Sought is a crystal among 12 crystals that contain scandium whose density lies within 0.20 g/cm³ of 4.64 g/cm³. Calculations use PET-MAD-S 1.6 in UPET, one candidate after another. The mean atomic mass of each candidate is already known:

| candidate | structure | mean atomic mass (u) |
|---|---|---|
| ScAl4InN6 | Cm | 29.31 |
| Sc3Al2BN6 | Amm2 | 23.64 |
| ScAlGaInN4 | Imma | 39.06 |
| ScSb | rock salt | 83.36 |
| ScAuPb2 | Heusler | 164.08 |
| YSc2InN4 | I-4m2 | 43.71 |
| Cs2ScCuI6 | Fm-3m | 113.57 |
| YSc3BN5 | R3m | 30.46 |
| ScGa4In3N8 | P1 | 48.77 |
| Sc2AlN3 | C2/c | 26.49 |
| ScInN2 | P2/m | 46.95 |
| ScIn3Bi2N6 | C2 | 74.28 |

Earlier results for crystals that contain scandium show that those with a higher mean atomic mass mostly have a higher density. This guides the choice of the next candidate. For ScAlGaInN4, the first candidate, the calculation gives 6.28 g/cm³. Above the target: a lower mean atomic mass is needed, and Sc3Al2BN6, at 23.64 u, gives 3.51 g/cm³. A straight line through the last two results puts the target at a mean atomic mass of about 29.93 u. Of the crystals left, YSc3BN5 comes nearest (30.46 u) and gives 4.67 g/cm³. That matches the target of 4.64 g/cm³, and the search stops after three runs.